The biaxial strain in the (001) plane at which MgSn5O6 (P4mm) reaches a target volume per atom

The aim of this experiment is to find the biaxial strain in the (001) plane at which MgSn5O6 (P4mm) has a volume per atom of 17.143 Å³, with a tolerance of 0.030 Å³. The runs use PBE+D3(BJ) in VASP. Within this protocol, a run can be made at each of -1.2, 0, +1.2 and +2.4 %, and at no setting outside this list.

Starting at 0 %, the result is 17.337 Å³.

So far the result is too high. It is known that stretching a crystal usually gives it more volume. The search therefore continues with -1.2 %, and the calculation returns 17.126 Å³.

That is within the tolerance, and no further run is needed.

If the runs are interpolated, the setting for exactly 17.143 Å³ comes out at roughly -1.10 %.